Using SIESTA 5.4.2 with LDA, we searched for the shear strain between [1-100] and [11-20] that brought the mean nearest-neighbour distance of GeSb2Te4 (R3m) to 2.9522 Å, within a tolerance of 0.0020 Å. Only the settings 0, +1.8, +3.6 and +5.4 % were available for the calculations.

The starting point was +1.8 %, with a result of 2.9628 Å. With the value above the target and only one run available, the direction was unknown. A second run at +5.4 % gave 2.9433 Å.

A linear estimate from the last two runs placed the target near +3.8 %. The run at +3.6 %, the closest available setting, yielded 2.9526 Å. With this value within the tolerance, the search ended.